Biaxial strain in the (100) plane required for a given minimum direct gap in ZnSiO3 (Ibam)

Calculations with PBE in CP2K locate the biaxial strain in the (100) plane that brings the minimum direct gap of ZnSiO3 (Ibam) to 3.834 eV, within 0.020 eV. The calculations use structures relaxed earlier with PBEsol. The runs are restricted to -2, -1, 0, +1 and +2 %.

Initially, at -1 %, the value is 3.787 eV. The result falls short of the target, and a single run fixes no direction, so a trial at +1 % is made, giving 3.598 eV. The last step went the wrong way, so -2 %, on the other side, is next, giving 3.835 eV. As this lies within the tolerance, no further runs are needed. The search took three runs.